Finding the right share of S replaced by Se for a target lattice parameter a in MoS2 (P6_3/mmc)

My question here is simple: what share of S replaced by Se brings the lattice parameter a of MoS2 (P6_3/mmc) to 3.292 Å, give or take 0.007 Å? To find out, I ran vdW-DF-C09 calculations in SIESTA. I could only run the calculations at 0, 25, 50, 75 and 100 %, so the answer has to come from those settings.

I started at 75 % and got 3.257 Å. Too low, but a single run does not show which way the value moves. A second run at 50 % gives 3.221 Å.

Fitting a straight line to the last two runs points to about 99 %. The nearest setting, 100 %, gives 3.293 Å. Since this is within the tolerance, there was no need for another run.